The question here is at which share of Pb replaced by Sn the volume per atom of PbSe (rock salt) reaches 27.76 Å³, to within 0.10 Å³. We answer it with r2SCAN calculations in the unnamed code. The available settings are 0, 25, 50, 75 and 100 %. Any answer therefore has to be one of these values.

To start, we try 50 %, which gives 28.39 Å³. The result lies above the target, but from a single run the right direction is unknown. A run at 100 % gives 27.13 Å³.

The last two runs define a straight line, and it meets the target at about 75 %. Since 75 % is the nearest setting we can use, we run there and find 27.77 Å³. This meets the target within the tolerance, and the search stops here. All together, three runs were made.